Finding a wanted shear modulus among crystals of space group R3

This search asks which of 12 crystals of space group R3 has a shear modulus of 52.3 GPa to within 2.0 GPa. Candidates are calculated one by one with SevenNet-l3i5, using SevenNet.

For each candidate the mean nearest-neighbour distance is already known from earlier calculations:

\begin{tabular}{lr}
\hline
candidate & mean nearest-neighbour distance (Å) \\
\hline
Nb3AlPtMo3 & 2.6066 \\
LiTa2AuO6 & 2.0249 \\
Ru8Si7Ge & 2.4015 \\
AlIn3O6 & 2.0158 \\
VAl6GaO12 & 1.8856 \\
Li2NbBiO6 & 2.0555 \\
Li2TaNbSe6 & 2.5253 \\
AlFeBi2O6 & 2.0236 \\
FeRuBi2O6 & 2.1002 \\
Cd6Se5S & 2.6414 \\
Mg3Al2S6 & 2.3122 \\
CoNi2SO6 & 1.8062 \\
\hline
\end{tabular}

Earlier work on crystals of space group R3 shows that their shear moduli mostly fall as their mean nearest-neighbour distances grow, so the mean nearest-neighbour distance of a candidate is a fair guide to its shear modulus. For Mg3Al2S6, the first candidate, the shear modulus is 18.5 GPa. Too low, so we pick a smaller mean nearest-neighbour distance. For AlIn3O6, with 2.0158 Å, we get 71.7 GPa. A straight line through the last two results puts the target at a mean nearest-neighbour distance of about 2.1239 Å. Of the crystals left, FeRuBi2O6 comes nearest, at 2.1002 Å, and gives 37.4 GPa. A linear estimate from the last two results places the target near a mean nearest-neighbour distance of 2.0635 Å. The closest remaining candidate is Li2NbBiO6, with 2.0555 Å. It gives 19.0 GPa. This goes against the rule of thumb, since Li2NbBiO6 moved away from the target. The mean nearest-neighbour distance is clearly not the only factor, and the search goes on. Since the value is too low, we move to AlFeBi2O6, which has a smaller mean nearest-neighbour distance (2.0236 Å). The result is 57.0 GPa. Since the value is too high, we move to LiTa2AuO6, which has a larger mean nearest-neighbour distance (2.0249 Å). The result is 52.4 GPa. This crystal meets the target of 52.3 GPa, so the search stops after six runs.